# Which biaxial strain in the (100) plane gives Ba3ZrTi2O9 (P4/mmm) the in-plane stress we want

The question is at which biaxial strain in the (100) plane the in-plane stress of Ba3ZrTi2O9 (P4/mmm) reaches -4.45 GPa, within 0.90 GPa. I answered it with SevenNet-0 calculations in SevenNet. At the moment the only settings I can compute are -3, -1.5, +1.5 and +3 %.

The first run, at +3 %, gives 8.05 GPa. Right now the value is too high. Since more stretching needs more tensile stress, I moved to -1.5 %. The value there is -4.97 GPa. This is close enough to -4.45 GPa. The search ends after two runs. An interpolation between the runs places exactly -4.45 GPa near -1.32 %.